Our task is to find, among 11 crystals of three elements, a crystal with an elastic constant C44 of 77.34 GPa, within 5.00 GPa. Each candidate is calculated in turn with MACE-MPA-0, using MACE.

The table below gives the volume per atom of every candidate, taken from earlier calculations.

| candidate | structure | volume per atom (Å³) |
|---|---|---|
| Nb6AlPt | Pm-3 | 17.56 |
| AlCu2W | Heusler | 13.42 |
| Mn3GaC | Pm-3m | 11.55 |
| Li6HgCl8 | Fm-3m | 19.30 |
| Ni2PdSn | F-43m | 14.31 |
| HfNb3N4 | Pm-3m | 11.22 |
| ZrHfB2 | P4/mmm | 14.58 |
| Sc3Al2N5 | I4/mmm | 10.49 |
| Al3NiCu | P3m1 | 14.21 |
| TaNbCo6 | Fm-3m | 12.18 |
| Al3As2P | I-4m2 | 22.44 |

Within crystals of three elements, earlier results show that a lower elastic constant C44 is mostly found together with a larger volume per atom, and we let this guide the choice. For the first candidate, TaNbCo6, the elastic constant C44 comes to 145.57 GPa. This is too high, so a crystal with a larger volume per atom is chosen next: Nb6AlPt, with a volume per atom of 17.56 Å³. It gives 71.98 GPa. To raise the result, a candidate with a smaller volume per atom is selected: ZrHfB2 (14.58 Å³), giving 51.04 GPa. Contrary to the rule of thumb, ZrHfB2 took us further from the target, which shows that the volume per atom does not decide everything. The search goes on. As the last result is too low, we pick AlCu2W, whose volume per atom of 13.42 Å³ is smaller, and find 95.30 GPa. If we draw a straight line through the last two results, the target falls at a volume per atom of roughly 13.89 Å³. The closest remaining candidate is Al3NiCu, at 14.21 Å³, which yields 74.14 GPa. That falls within the tolerance, so the search ends here with this crystal after five runs.